Using PBEsol in VASP 6.6.1, we vary the pressure for NaZnHCl2 (Pmmm) until its lattice parameter b comes to 3.25 Å, within 0.02 Å. Keep in mind that runs can be done only at 0, 5, 10, 15 and 20 GPa.

The first run, at 10 GPa, gives 3.31 Å. Because pressure usually shortens the lattice parameters, a value that is too high calls for 15 GPa next. This run gives 3.24 Å. This is within the tolerance, so the search ends here. If we interpolate between the runs, 3.25 Å itself corresponds to about 14.29 GPa.